Question: what biaxial strain in the (0001) plane gives ZrTe (WC type) a maximum zone-centre phonon frequency without LO shift of 182.4 cm⁻¹, within 1.0 cm⁻¹? Runs at several settings with MACE-MPA-0 in MACE answer it. Possible runs are restricted to the settings -0.75, 0, +0.75 and +1.5 %.

We start at 0 % and obtain 189.0 cm⁻¹.

This is too high, and one run does not show which way to go, so a second run is made at +1.5 %. It gives 176.0 cm⁻¹.

Drawing a straight line through the last two points puts the target near +0.76 %. We run at +0.75 %, the closest setting, and get 182.7 cm⁻¹.

This is within the tolerance, so the search stops here.